At what biaxial strain in the (001) plane does SiO2 (C2) have a minimum direct gap of 5.77 eV, within 0.01 eV? This is determined by calculation, using PBE in GPAW 26.7.0. Only the settings -2, -1, 0, +1 and +2 % are available for calculation.

At -1 % the result is 5.73 eV.

Too low, and the direction is not yet known, so a second point was taken at 0 %, giving 5.67 eV.

Drawing a straight line through the two most recent results puts the target near -1.7 %. At -2 %, the closest available setting, the result is 5.77 eV.

The result is within tolerance of the target of 5.77 eV, and the search closes here.

A complete record of the runs, in order of execution, is given in the table below.

```
strain (%)	minimum direct gap (eV)
-1	5.73
0	5.67
-2	5.77
```